To see where the volume per atom of Y2Si2O7 (P2_1/m) comes to 13.299 Å³ within 0.010 Å³, I varied the strain along [100] under uniaxial stress and calculated each case with PET-OMat-S in UPET 0.3.1. Runs are possible only at -2, -1, 0, +1 and +2 %.

I began with 0 %, which gave 13.203 Å³. The last result was too low, and since stretching a crystal usually gives it more volume, +2 % was the sensible next setting. That run gave 13.304 Å³.

This is close enough to 13.299 Å³, and the search ended with that run. Interpolating between the runs, exactly 13.299 Å³ would be reached at about +1.90 %.